# Matching a maximum zone-centre phonon frequency without LO shift within crystals that contain calcium

We search 11 crystals that contain calcium for a maximum zone-centre phonon frequency without LO shift of 1390.08 cm⁻¹ within 10.00 cm⁻¹, running PET-OMat-S in UPET for one candidate after another.

The mean atomic mass of each candidate is already known:

| candidate | mean atomic mass (u) |
|---|---|
| CaCoNiSi2 (I-4m2) | 42.8 |
| Ca2AlPd2 (Fdd2) | 64.0 |
| Ca3SbN (Pm-3m) | 51.2 |
| CaCoNiGe2 (I-4m2) | 60.6 |
| CaGe4S5 (I4/mmm) | 49.1 |
| SrCaAsI (Pmm2) | 82.4 |
| CaMgH4 (P2_1/m) | 11.4 |
| CaIn2 (cubic Laves) | 89.9 |
| Ca2ZnP2 (I4/mmm) | 41.5 |
| CaCoF6 (R-3m) | 26.6 |
| Ca3Ag3SbP2 (P-6) | 69.7 |

In earlier results for crystals that contain calcium, the maximum zone-centre phonon frequency without LO shift is mostly lower where the mean atomic mass is higher. The search relies on this within these crystals.

Starting with CaCoNiGe2, we obtain a maximum zone-centre phonon frequency without LO shift of 261.76 cm⁻¹.

Too low. The next candidate, CaMgH4, has a lower mean atomic mass of 11.4 u and gives 1389.78 cm⁻¹.

It is the crystal that was looked for, found after two runs.